## Finding the biaxial strain in the (11-20) plane that gives GeSnTeSe (R3m) a chosen volume per atom

What biaxial strain in the (11-20) plane brings the volume per atom of GeSnTeSe (R3m) to 27.96 Å³? We accept anything within 0.04 Å³ and find it with PBE calculations in GPAW 26.7.0. The settings we can run are -1, -0.5, 0, +0.5 and +1 %, and those are the only ones available to us.

First we try -1 %. The result is 27.73 Å³. Here the physics tells us where to go: stretching a crystal usually gives it more volume. Our value is too low, so we step to 0 % and get 28.16 Å³. From the last two runs, a linear estimate says about -0.47 %. We go to -0.5 %, as close as we can get, and the result is 27.95 Å³. This result is close enough to the target of 27.96 Å³, which ends the search.